Determination of the biaxial strain in the (001) plane required for a target band gap in NbPb2SbO6 (Amm2)

For NbPb2SbO6 (Amm2), the biaxial strain in the (001) plane required to bring the band gap to 0.9 eV, within 0.1 eV, was established by a series of r2SCAN calculations with VASP. The atomic positions and cell parameters had been optimized with PBEsol before these calculations were performed. No runs are possible at settings other than -1.2, 0, +1.2 and +2.4 %.

A first run at 0 % gave 0.5 eV.

As the result fell short of the target and one run does not indicate the direction, a second calculation was performed at +2.4 %, yielding 0.9 eV.

The target of 0.9 eV is thus met within the tolerance, and the search was concluded after two runs.